## The band gap of BiSbTe2Se (single layer) as a function of strain along the line at right angles to a shortest lattice vector under uniaxial stress

Using VASP with r2SCAN, we search for the strain along the line at right angles to a shortest lattice vector under uniaxial stress giving BiSbTe2Se (single layer) a band gap of 0.824 eV, within 0.020 eV. Runs can only be done at 0, +1.5, +3 and +4.5 %.

First, at 0 %: 0.903 eV. Because the first run already sat at one end of the range and came out too high, the search can only move to one side. With +1.5 %, the result is 0.820 eV. With 0.820 eV at +1.5 %, the target of 0.824 eV is met after two runs. Exactly 0.824 eV should lie near +1.43 %, by interpolation between the runs.